Which of 9 crystals that contain phosphorus has an effective hole mass of 1.034 mₑ within 0.030 mₑ? Candidates calculated in turn with vdW-DF-C09 using SIESTA. Structures relaxed beforehand with PBEsol.

Earlier calculations give the following minimum direct gap for the candidates.

| candidate | minimum direct gap (eV) |
|---|---|
| GaAlP2 (P-4m2) | 1.602 |
| Ca2MgP2H4O10 (P-1) | 5.742 |
| B2PN (I-42d) | 2.328 |
| AlBP2 (P-4m2) | 0.654 |
| Al2Ga4SbP5 (Cm) | 0.662 |
| AlInP2 (P-4m2) | 1.766 |
| B6P (R-3m) | 2.478 |
| AlIn3As2P2 (Cm) | 0.693 |
| Ga5In3P8 (Pm) | 1.118 |

For crystals that contain phosphorus, earlier results give a trend: where the minimum direct gap is larger, the effective hole mass is mostly larger. The choice of candidates follows this.

1. Al2Ga4SbP5 first. Result 0.202 mₑ.
2. Below target, so larger minimum direct gap next: B2PN, minimum direct gap 2.328 eV, gives 1.029 mₑ.

This crystal fits. No further candidates checked.